**Finding the biaxial strain in its plane that gives SnBiSbTe4 (single layer) a chosen film height**

At which biaxial strain in its plane does SnBiSbTe4 (single layer) reach a film height of 10.90 Å, within 0.02 Å? We determine this by MACE-MPA-0 calculations with MACE. Each run must use one of the settings -1, 0, +1 and +2 %. Other settings are not available.

At +1 %, the first calculation gives 11.02 Å. The result lies above the target. Since one run gives no direction, we probe at +2 % and get 10.89 Å. The target is reached within the tolerance after two runs, and the search is complete. By interpolation between the runs, the setting for exactly 10.90 Å is about +1.92 %.